We want to find the number of layers at which ZrS2 (CdI2 type) has a band gap of 2.001 eV, allowing a tolerance of 0.010 eV. The calculations use HSE06@PBE in GPAW 26.7.0. The geometries were taken from an earlier relaxation with PBE+D3(BJ). The calculations are restricted to the following settings: 1, 2, 3 and 4 layers.

The first run, at 1 layer, gives 2.091 eV. With the first run at the extreme setting and its value too high, there is no room to move outward. The search proceeds with 2 layers and obtains 1.995 eV. The search is therefore complete after two runs.